Our aim is a minimum optical phonon frequency of 34.9 cm⁻¹ for Ga3InSe3S (P3m1), within 0.7 cm⁻¹. The setting to vary is the pressure, and each run is a PBE+D3(BJ) calculation in GPAW 26.7.0. Runs can be done at 0, 1, 2, 3 and 4 GPa, but not at any setting in between or beyond.

The search begins at 0 GPa, with a result of 21.2 cm⁻¹. The value from the first run, taken at one end of the settings, is too low. Settings on one side are all that is left to try. Next comes 1 GPa, giving 25.8 cm⁻¹.

Drawing a straight line through the last two points puts the target near 3.0 GPa, so we run at 3 GPa, the closest setting available, and get 32.3 cm⁻¹. From a straight line through the two latest results, the target should be reached at about 3.8 GPa. Running at 4 GPa, the nearest option, gives 34.9 cm⁻¹. That falls close enough to 34.9 cm⁻¹, and the search is done.